This section searches 12 crystals that contain hafnium for a mean nearest-neighbour distance of 2.66 Å within 0.01 Å. Each candidate is calculated in turn with PET-OMAD-S in UPET 0.3.1.

The table below lists the known mean atomic mass of every candidate.

| candidate | mean atomic mass (u) |
|---|---|
| HfH2 (I4/mmm) | 60.17 |
| HfTi2MoC4 (C2/m) | 52.28 |
| Hf2TiC2N (P3m1) | 73.81 |
| Ba2HfTiO6 (Pmm2) | 59.70 |
| HfTa2Nb2N5 (I4/mmm) | 79.62 |
| Zr2HfO6 (I4/mmm) | 50.77 |
| BaHfO2F2 (R3m) | 64.30 |
| HfSe2 (P2_1/c) | 112.14 |
| Zr2HfMoC4 (Cm) | 63.12 |
| HfSiGeN4 (I2_12_12_1) | 47.89 |
| Hf2Al3C4 (P6_3/mmc) | 54.00 |
| HfTi3CN (Amm2) | 58.02 |

Among crystals that contain hafnium, a higher mean atomic mass mostly goes with a larger mean nearest-neighbour distance, according to earlier results. The search uses this to pick the next candidate.

1. For the first candidate, BaHfO2F2, the calculation yields 2.19 Å.
2. The value falls short of the target, so we move to HfSe2, whose mean atomic mass of 112.14 u is higher. It gives 2.66 Å.

With this value within the tolerance, the search has found its crystal after two runs.